# Screening crystals that contain indium by shear modulus

The question was which of 11 crystals that contain indium has a shear modulus of 103 GPa, within 4 GPa. I calculated the shear modulus one candidate at a time with PET-OMAD-S in UPET.

From calculations done before, the mean nearest-neighbour distance of each candidate is as follows:

\begin{tabular}{lr}
\hline
candidate & mean nearest-neighbour distance (Å) \\
\hline
Al2GaInS6 (Cm) & 2.31 \\
ScGaInN3 (P2\_1/m) & 2.18 \\
GaInHgTe4 (I-4) & 2.70 \\
KInSe2 (I4/mcm) & 2.82 \\
AlIn4As5 (R3m) & 2.58 \\
Ca6InAu (C2/m) & 3.10 \\
YInCu2 (Heusler) & 2.83 \\
In2AsP (P3m1) & 2.57 \\
Sc2AlInN4 (P2/m) & 2.18 \\
Li3In2 (R-3m) & 2.82 \\
YAlIn2N4 (P2/m) & 2.21 \\
\hline
\end{tabular}

The guide here was a trend from earlier results for crystals that contain indium, in which a larger mean nearest-neighbour distance mostly comes with a lower shear modulus.

First up was YAlIn2N4, with a result of 94 GPa. To bring the value up, I chose ScGaInN3, with a smaller mean nearest-neighbour distance of 2.18 Å, and it gave 101 GPa. That matches the target of 103 GPa, so the search among the crystals ended here after two runs.